Which of 12 films that contain oxygen has an electron affinity of 6.999 eV, within 0.100 eV? To find out, we calculate the electron affinity with PBE in GPAW 26.7.0, one candidate at a time. We can start from earlier results, which give the following values of band gap for the candidates.

\begin{tabular}{lrrr}
\hline
candidate & crystal structure & film & band gap (eV) \\
\hline
Na2HgO2(110) & I4/mmm & 9.8 Å & 1.852 \\
Ta2O5(010) & Pmmn & 6.6 Å & 1.916 \\
GeO2(001) & C2/m & 6.4 Å & 1.743 \\
MgSiO3(001) & C2/m & 11.1 Å & 2.638 \\
ZrHfO4(010) & Pc & 10.6 Å & 3.966 \\
ZnSO4(100) & I-4 & 10.0 Å & 4.288 \\
Si2Ge3O10(001) & – & 7 Å, Si at the surface & 0.557 \\
ZrSiO4(110) & I4\_1/amd & 4.7 Å & 3.872 \\
GeSnO4(010) & P2\_1/c & 4.7 Å & 1.956 \\
SnO2(100) & rutile & 12.0 Å & 1.377 \\
HfSiO4(110) & I4\_1/amd & 7.0 Å & 4.207 \\
Cs2C2SN2O(100) & – & 8 Å, O at the surface & 4.121 \\
\hline
\end{tabular}

The choice is guided by a pattern seen earlier in films that contain oxygen. Those whose band gap is larger mostly have a smaller electron affinity.

We start with Cs2C2SN2O(100), which comes out at 1.142 eV.

The value lies below the target. A crystal with a smaller band gap should help, so Si2Ge3O10(001) (0.557 eV) is next, giving 6.999 eV.

That settles it: this crystal is the one we were after.